The task: find the biaxial strain in the (010) plane that gives TaNbP2 (Imm2) a maximum zone-centre phonon frequency without LO shift of 391 cm⁻¹, within 1 cm⁻¹. We use PBE in VASP 6.6.1. Only the settings -2.4, -1.2, 0, +1.2 and +2.4 % are available for a run, and the search stays within them.

A first run at -2.4 % returns 405 cm⁻¹.

The search starts at the end of the available range, but the value there is too high. As a result, every remaining candidate lies on one side, and -1.2 % comes next. It yields 398 cm⁻¹.

From a straight line through the last two points, the target lies at about 0.0 %. The nearest setting, 0 %, gives 391 cm⁻¹.

The search ends here, since the result matches 391 cm⁻¹ within the tolerance.

The following table collects all the runs from this section in the order of calculation.

```
strain (%)  max. phonon at Γ, no LO shift (cm⁻¹)
-2.4                                         405
-1.2                                         398
0                                            391
```